Tuning the maximum atomic spin moment of CoIr3 (Cmmm) through the biaxial strain in the (001) plane

Our aim is a maximum atomic spin moment of 1.50 μB for CoIr3 (Cmmm), within 0.01 μB, by choosing the biaxial strain in the (001) plane. We find the right setting through PBEsol calculations done with VASP. Keep in mind that runs are possible at 0, +0.75, +1.5 and +2.25 % and at no other settings.

A first run at +0.75 % gives a value of 1.37 μB. That lies below the target. To see which direction helps, we add a run at 0 %, and obtain 1.30 μB. A straight line through the last two runs reaches the target at about +2.14 %. The nearest setting available is +2.25 %, which gives 1.50 μB. This value is close enough to the target, so the search is finished.

Let us collect the runs from this section in one table, keeping the order in which they were done.

| strain (%) | max. spin moment of an atom (μB) |
|---|---|
| 0.75 | 1.37 |
| 0 | 1.30 |
| 2.25 | 1.50 |